The aim of this search is the biaxial strain in the (110) plane that brings the in-plane stress of SiGe (zinc blende) to −2.6 GPa within 0.3 GPa. All runs use PET-MAD-S 1.6 in UPET 0.3.1. For this question I am limited to the settings -1.6, -0.8, +0.8 and +1.6 %, and I cannot place runs between them.

I started at −0.8 %, which gives −1.4 GPa. The value so far was too high. Since more stretching needs more tensile stress, I moved to −1.6 %, on the side this points to, and obtained −2.8 GPa. This meets the target within the tolerance, so I concluded the search after two runs.